# Crystals that contain gallium: a search by band gap

Among 9 crystals that contain gallium, which one has a band gap of 0.93 eV, within 0.04 eV? I find out with PBE+D3 calculations in Quantum ESPRESSO, one crystal at a time. Before these calculations, I relaxed the crystal structures with a different method, PBE+D3(BJ).

The mean atomic mass of each candidate is already known and listed below.

```
candidate    structure  mean atomic mass (u)
Ga2Te2Se          R-3m                  94.7
Ga3InSe2S2        P3m1                  68.3
Ga2Tl2SeS3        P3m1                  90.4
GaInSe2         P6_3mc                  85.6
AlGa3B4P4N4      P-6m2                  28.7
Ga3InSe4          P3m1                  80.0
Ga4Se3S          P-6m2                  68.5
Ga3AlN4           Pmm2                  36.5
GaBiTeSe2          R3m                 112.8
```

Earlier results for crystals that contain gallium show that those with a higher mean atomic mass mostly have a smaller band gap. I use this to choose the next candidate. Starting with GaBiTeSe2, I find 0.00 eV. Since the value is too low, I move to Ga3InSe2S2, whose mean atomic mass is lower at 68.3 u. The result is 0.94 eV. With this result I have found the crystal I was looking for.